**The work function across sheets that contain zirconium and the search for a target value**

Which of 8 sheets that contain zirconium has a work function of 5.807 eV, within 0.030 eV? The work function is calculated for one candidate at a time with r2SCAN+D3(BJ) in the unnamed plane-wave code. As a starting point, the table below gives the mean nearest-neighbour distance of each candidate, taken from earlier calculations.

```
candidate            form  mean nearest-neighbour distance (Å)
Zr2TiTe6         2 layers                               2.8344
ZrHfV2Se8    single layer                               2.5655
ZrTe5            2 layers                               2.8850
ZrHfTe2Se2   single layer                               2.7449
ZrTaSn2Se8       2 layers                               2.6376
ZrHf2Nb2S10      2 layers                               2.5034
Zr2Te3Se         2 layers                               2.8139
Zr3TiTe8         2 layers                               2.8436
```

Earlier results for sheets that contain zirconium show that those with a larger mean nearest-neighbour distance mostly have a smaller work function. This tendency guides the choice among the candidates.

Starting with ZrTe5, we obtain a work function of 4.428 eV.

With the result below the target, we continue with ZrHf2Nb2S10, whose mean nearest-neighbour distance is smaller at 2.5034 Å. It gives 5.797 eV.

This crystal is therefore the one that was sought, and the search ends after two runs.